Among 14 films that contain carbon, I want one whose ionisation energy is 5.3 eV, within 0.1 eV. I run PBEsol in VASP 6.6.1, one candidate after another. Known band gaps of the candidates, from earlier calculations:

| candidate | crystal structure | film | band gap (eV) |
|---|---|---|---|
| KLaC2O6(010) | C2/m | 10.1 Å | 3.519 |
| NaC(110) | I4_1/acd | 7.1 Å | 3.304 |
| SiCO4(110) | C222_1 | 4.4 Å | 6.295 |
| BC2N(110) | P222_1 | 7.7 Å | 0.635 |
| CaC2(010) | C2/c | 8.2 Å | 1.907 |
| Mg3NiC4(010) | Immm | 4.3 Å | 0.662 |
| CsCNO(100) | Pnma | 7.8 Å | 4.410 |
| Si2CSO(010) | Cc | 9.3 Å | 2.001 |
| Sr2CN2Cl2(100) | C2/m | 14.3 Å | 3.532 |
| Rb4PdPtC4(11-20) | P-3m1 | 8.0 Å | 0.772 |
| Al5InSeC3S2(10-10) | – | 10 Å, In at the surface | 0.908 |
| In2CS(11-20) | P3m1 | 7.6 Å | 0.494 |
| SiGe5C6(10-10) | P31m | 9.5 Å | 0.364 |
| Si3Ge2C(100) | Imm2 | 3.6 Å | 0.786 |

Previous results for films that contain carbon link band gap and ionisation energy. Those with a larger band gap mostly have a higher ionisation energy, and I choose on that basis.

Si3Ge2C(100) comes first. It gives 5.0 eV. Too low a result was obtained, and the next candidate, CaC2(010), was picked for its larger band gap of 1.907 eV. Its result is 5.3 eV. This crystal fits, which ends the search.